We look for the thickness of a hydrogen-capped film with (110) faces that gives SiGe (zinc blende) a band gap of 1.65 eV, within 0.05 eV. Each run is a PBE calculation in CP2K 2026.2. The structures themselves were not relaxed here. That was done before, with PBEsol. Runs were possible at a fixed set of settings only. These were 3.9, 5.9, 7.9 and 9.8 Å.

The search begins at 9.8 Å, with a result of 1.21 eV.
The search began at an extreme setting. The result came out too low. Only settings on one side can raise it, so 5.9 Å is next. The new value is 1.66 eV.
That is within the tolerance, and the search ends.